Among 15 crystals that contain hafnium, we look for one with a maximum zone-centre phonon frequency without LO shift of 454 cm⁻¹, within 20 cm⁻¹. The maximum zone-centre phonon frequency without LO shift is calculated with PET-OMat-S in UPET for one candidate after another. The bulk modulus of each candidate is known from earlier calculations and is listed below.

| candidate | bulk modulus (GPa) |
|---|---|
| HfSiGe (F222) | 123.66 |
| Hf5NbCN5 (P3m1) | 254.59 |
| HfAlCu2 (P4mm) | 123.87 |
| HfAl2W3C2 (P3m1) | 188.02 |
| HfTiFe4 (F-43m) | 119.25 |
| Hf2Ti2VN5 (I4mm) | 253.70 |
| ZrHfWMo3 (R3m) | 193.63 |
| HfGeO4 (Cmmm) | 205.60 |
| Ca2HfPtO6 (C2/m) | 140.10 |
| ZrHf3 (P-6m2) | 101.76 |
| Hf3Al2W3C4 (P-3m1) | 197.31 |
| HfCuSn (P6_3/mmc) | 109.53 |
| Hf2TaSi2 (P4/mbm) | 166.07 |
| Hf2NCl (P-6m2) | 124.70 |
| ZrHf3N4 (I4/mmm) | 250.73 |

Earlier results for crystals that contain hafnium show that those with a higher bulk modulus mostly have a higher maximum zone-centre phonon frequency without LO shift. We use this to guide the choice.

The search opens with ZrHf3N4. Its maximum zone-centre phonon frequency without LO shift is 498 cm⁻¹. Since we are above the target, we choose a crystal with a lower bulk modulus. HfGeO4, at 205.60 GPa, gives 772 cm⁻¹. Contrary to the rule of thumb, HfGeO4 took us further from the target. The bulk modulus is evidently not the only factor, so we carry on. Since we are above the target, we choose a crystal with a lower bulk modulus. HfTiFe4, at 119.25 GPa, gives 369 cm⁻¹. The last two results, joined by a straight line, reach the target at a bulk modulus of roughly 137.46 GPa. Ca2HfPtO6, with 140.10 GPa, is the nearest candidate left, and its result is 700 cm⁻¹. A linear estimate from the last two results points to a bulk modulus of about 124.60 GPa. Of those left, Hf2NCl is nearest at 124.70 GPa. It gives 455 cm⁻¹. This crystal meets the requirement, which completes the search.